## Identifying a crystal with a specified formation energy among crystals of space group P6_3/mcm that contain bismuth

The question is which of 8 crystals of space group P6_3/mcm that contain bismuth has a formation energy within 0.010 eV/atom of -0.769 eV/atom. PBE+U calculations in VASP 6.6.1 are done for one candidate at a time. From earlier calculations, the volume per atom of each candidate is known. The values are given in the following table.

| candidate | volume per atom (Å³) |
|---|---|
| Gd3Hf2AuBi3 | 26.0 |
| Gd3MnPb3Bi2 | 27.8 |
| Nd3Eu2Bi3 | 33.7 |
| Eu3ZrBi3Sb2 | 30.6 |
| Gd5NiBi3 | 27.9 |
| Gd3ZrBi5 | 29.0 |
| Eu2Tb3CuBi3 | 29.5 |
| Eu3Y2Bi3 | 33.5 |

Among crystals of space group P6_3/mcm that contain bismuth, a larger volume per atom has mostly gone together with a lower formation energy in earlier results, and the choice was made accordingly. The first candidate is Gd5NiBi3, with a formation energy of -0.689 eV/atom. Too high a value calls for a larger volume per atom. The next candidate, Eu2Tb3CuBi3 with 29.5 Å³, gives -0.664 eV/atom. This result for Eu2Tb3CuBi3 does not follow the rule of thumb, as it is further from the target. Other factors besides volume per atom must matter. Since the value is too high, the next candidate should have a larger volume per atom. Eu3ZrBi3Sb2 (30.6 Å³) is chosen and gives -0.676 eV/atom. The value exceeds the target. Next is Eu3Y2Bi3, whose volume per atom is larger, at 33.5 Å³. The result is -0.767 eV/atom. The search ends here, as this crystal fits the target. In total, four runs were made.